The biaxial strain in the (0001) plane is sought at which the volume per atom of ScGa2InO6 (R3) reaches 10.988 Å³, within 0.020 Å³. This is answered by calculations with SevenNet-0+D3(BJ) in SevenNet 0.13.0. Calculations can be carried out at -1.5, -0.75, 0, +0.75 and +1.5 %, and at no other settings.

The starting point is +0.75 %. There, 11.168 Å³ is found.

-0.75 % is chosen next. The reason is that the current value is too high and stretching a crystal usually gives it more volume. The run at -0.75 % gives 10.998 Å³.

This is within the tolerance, and the search ends.